# Finding a crystal of the desired effective electron mass among crystals that contain germanium

The search covered 12 crystals that contain germanium, and the aim was an effective electron mass of 0.520 mₑ, within 0.030 mₑ. The effective electron mass was obtained for each candidate in turn with r2SCAN in GPAW. Relaxation of the crystal structures had been carried out earlier, with PBEsol.

Previous calculations supplied the minimum direct gap of all candidates, which are set out in the following table.

\begin{tabular}{lr}
\hline
candidate & minimum direct gap (eV) \\
\hline
Si5Ge3 (Amm2) & 0.812 \\
CsRbGe2Cl6 (Pm) & 4.052 \\
ZnGeN2 (R-3m) & 1.510 \\
ZrGeO4 (Cmmm) & 1.952 \\
TiGeO3 (cubic perovskite) & 2.464 \\
CsGeI2Br (Cm) & 0.814 \\
Cu2GeO2 (C2/c) & 1.503 \\
Li2GeO3 (Cmc2\_1) & 4.484 \\
GeF2 (P2\_12\_12\_1) & 4.754 \\
SiGeO4 (Cmmm) & 3.827 \\
ZnGeSeC (I2\_12\_12\_1) & 1.108 \\
MgGeN2 (R3m) & 0.530 \\
\hline
\end{tabular}

In choosing among the candidates, use was made of earlier results for crystals that contain germanium: those with a larger minimum direct gap had mostly shown a larger effective electron mass.

The search began with ZrGeO4, which gave 0.389 mₑ. The value lay below the target. The next candidate therefore had a larger minimum direct gap: TiGeO3, with 2.464 eV, which gave 0.290 mₑ. With TiGeO3, the search moved away from the target, contrary to the rule of thumb. The minimum direct gap clearly did not account for everything, and the search continued. As the value was below the target, SiGeO4 was calculated next, having a larger minimum direct gap, 3.827 eV. It gave 0.356 mₑ. This was too low, so a crystal with a larger minimum direct gap was taken next: Li2GeO3, whose minimum direct gap was 4.484 eV. It gave 0.530 mₑ. This crystal matched the target, and the search was complete after four runs.